Looking for a maximum zone-centre phonon frequency without LO shift of 267.12 cm⁻¹ within 10.00 cm⁻¹ among 12 crystals of space group I-42d, calculating one candidate at a time with r2SCAN in the unnamed code. The table below gives the volume per atom of each candidate, taken from earlier calculations.

| candidate | volume per atom (Å³) |
|---|---|
| CdPbAs2 | 29.99 |
| AlCuS2 | 18.36 |
| MgCdS2 | 23.96 |
| GeS2 | 24.23 |
| MgHgS2 | 24.23 |
| CuBiS2 | 24.19 |
| MgHgTe2 | 34.60 |
| LiGaS2 | 19.98 |
| LiAlS2 | 19.80 |
| YCuTe2 | 33.16 |
| ScCuSe2 | 24.21 |
| Cd2SeS | 27.05 |

For crystals of space group I-42d, past results show volume per atom and maximum zone-centre phonon frequency without LO shift mostly moving in opposite directions: a larger volume per atom, a lower maximum zone-centre phonon frequency without LO shift. That steers the search.

We started with AlCuS2. Its maximum zone-centre phonon frequency without LO shift comes out at 442.12 cm⁻¹. Too high, so we chose Cd2SeS, with a larger volume per atom of 27.05 Å³. It gives 275.38 cm⁻¹. That matches 267.12 cm⁻¹ within the tolerance, so this is our crystal.